We want the share of K replaced by Rb that brings the Poisson's ratio of KF (rock salt) to 0.2872, with a tolerance of 0.0008. To find it, we run calculations with PBEsol in VASP at several settings. The available settings are limited to 0, 25, 50, 75 and 100 %.

At 75 %, the first calculation gives 0.2843. That is too low. From one run we cannot tell which way to go, so we try 25 % next. It gives 0.2766. Using a linear estimate through the last two points gives about 94 %. The nearest setting is 100 %, and there the value is 0.2872. That is within the tolerance of the target, so no further runs are needed.

Here is the complete list of runs, in the order in which they were done.

| share replaced (%) | Poisson's ratio |
|---|---|
| 75 | 0.2843 |
| 25 | 0.2766 |
| 100 | 0.2872 |